## Finding a target work function among films that contain silver

Here is how I searched the 9 films that contain silver for one with a work function of 5.77 eV, to within 0.08 eV. Each work function was calculated separately with PBE in VASP. For each candidate, the mean nearest-neighbour distance is known from earlier calculations. Here they are:

```json
[
  {"candidate": "TiAg(0001)", "crystal structure": "–", "film": "9 Å, Ag at the surface", "mean nearest-neighbour distance (Å)": 2.8200},
  {"candidate": "AgBiAsI(11-20)", "crystal structure": "P3m1", "film": "6.4 Å", "mean nearest-neighbour distance (Å)": 2.7492},
  {"candidate": "AgSe(110)", "crystal structure": "zinc blende", "film": "10.5 Å", "mean nearest-neighbour distance (Å)": 2.5428},
  {"candidate": "Al3NiAg2(110)", "crystal structure": "P4/mmm", "film": "4.2 Å", "mean nearest-neighbour distance (Å)": 2.5869},
  {"candidate": "Ag2Se(001)", "crystal structure": "P2_12_12_1", "film": "11.5 Å", "mean nearest-neighbour distance (Å)": 2.6312},
  {"candidate": "AgO(001)", "crystal structure": "P2_1/c", "film": "10.7 Å", "mean nearest-neighbour distance (Å)": 2.0570},
  {"candidate": "In2Ag3(11-20)", "crystal structure": "–", "film": "7 Å, In at the surface", "mean nearest-neighbour distance (Å)": 2.9346},
  {"candidate": "SrAg2(110)", "crystal structure": "Imma", "film": "4.1 Å", "mean nearest-neighbour distance (Å)": 2.9247},
  {"candidate": "NiAgSn2(10-10)", "crystal structure": "P-3m1", "film": "14.3 Å", "mean nearest-neighbour distance (Å)": 2.6257}
]
```

Among films that contain silver, a larger mean nearest-neighbour distance has mostly gone with a smaller work function in earlier results, which helped decide which candidate to try.

The search began with In2Ag3(11-20), at 4.09 eV. To bring the value up, the next candidate needed a smaller mean nearest-neighbour distance, so I took AgSe(110) (2.5428 Å), which gave 5.82 eV. That makes this crystal the one being looked for, and the search stops here.